## Matching a required band gap within a set of crystals that contain tellurium

Which of 8 crystals that contain tellurium has a band gap of 1.5 eV, within 0.1 eV? Candidates were calculated one at a time using PBE+D4 in the unnamed code. The mean atomic mass was known for each candidate in advance:

<table>
<tr><th>candidate</th><th>mean atomic mass (u)</th></tr>
<tr><td>LiInTe2 (chalcopyrite)</td><td>94</td></tr>
<tr><td>Sb2Te3 (tetradymite)</td><td>125</td></tr>
<tr><td>BiTe (rock salt)</td><td>168</td></tr>
<tr><td>Li2Te (antifluorite)</td><td>47</td></tr>
<tr><td>Ge2Sb2Te5 (P-3m1)</td><td>114</td></tr>
<tr><td>ZnTe (zinc blende)</td><td>96</td></tr>
<tr><td>SnTe (rock salt)</td><td>123</td></tr>
<tr><td>MoTe2 (P6_3/mmc)</td><td>117</td></tr>
</table>

For crystals that contain tellurium, earlier results indicated that the band gap was mostly smaller where the mean atomic mass was higher. The search made use of this.

1. Run one was done for MoTe2 and gave 0.7 eV.
2. To bring the value up, a lower mean atomic mass was needed. ZnTe, at 96 u, was calculated and returned 1.3 eV.
3. A straight-line estimate through the two latest results pointed to a mean atomic mass near 89 u. Among the candidates left, LiInTe2 (94 u) was closest. Its result was 1.5 eV.

The result met the target of 1.5 eV within the tolerance, so this was the crystal being sought.